# Selection of a crystal by maximum zone-centre phonon frequency without LO shift from crystals that contain indium

Which of 14 crystals that contain indium comes to a maximum zone-centre phonon frequency without LO shift of 204.13 cm⁻¹, within 20.00 cm⁻¹, was determined through successive PBE calculations in the unnamed code, one candidate per run. The table below lists the candidates together with their bulk modulus, taken from earlier calculations.

| candidate | bulk modulus (GPa) |
|---|---|
| AlIn6N7 (C2/m) | 164 |
| In2O3 (R-3c) | 150 |
| Ga5InP6 (Cm) | 73 |
| GaIn2SbAs2 (P-3m1) | 57 |
| Sc8Al2GaInN12 (P-1) | 200 |
| Sc5InN6 (P2/m) | 192 |
| Ga3In2Sb5 (C2) | 41 |
| YGaIn2O6 (R3) | 147 |
| InAsO4 (Cmmm) | 162 |
| Al2InCuO4 (P-6m2) | 154 |
| In2CS (R3m) | 63 |
| Y3In2N5 (R-3m) | 157 |
| La4InGe4Sn (P4/m) | 59 |
| Sc4InN5 (I4/mmm) | 189 |

Among crystals that contain indium, a higher bulk modulus has in earlier results mostly gone with a higher maximum zone-centre phonon frequency without LO shift, which served as a guide in choosing the next candidate. Starting with GaIn2SbAs2, the calculation gives a maximum zone-centre phonon frequency without LO shift of 135.80 cm⁻¹. The value being too low, the search turns to Ga5InP6, which has a higher bulk modulus (73 GPa). Its calculated value is 365.75 cm⁻¹. The straight line connecting the two most recent results reaches the target at a bulk modulus of about 62 GPa, so In2CS, with 63 GPa, is calculated next. It gives 509.58 cm⁻¹. For In2CS, the value went in the opposite direction to that expected, so the bulk modulus alone does not determine the outcome. As the value is above the target, La4InGe4Sn is chosen next for its lower bulk modulus of 59 GPa, and it gives 203.78 cm⁻¹. This crystal is therefore the one that was sought, and the search ended there.